# SiO2 (P1): setting the density by changing the biaxial strain in the (001) plane

For SiO2 (P1), the biaxial strain in the (001) plane is changed until the density is 2.03 g/cm³, within 0.01 g/cm³. All runs are done with PBEsol in VASP. Only the values -3.6, -2.4, -1.2 and 0 % can be sampled in the calculations.

At 0 %, the first run gives 1.93 g/cm³. The value is too low at this point. We moved to −2.4 %, since stretching a crystal usually lowers its density. The new value is 1.98 g/cm³. The step went the right way. Going further, to −3.6 %, gives 2.03 g/cm³. The result is within the tolerance, so the search stops. In total we made three runs.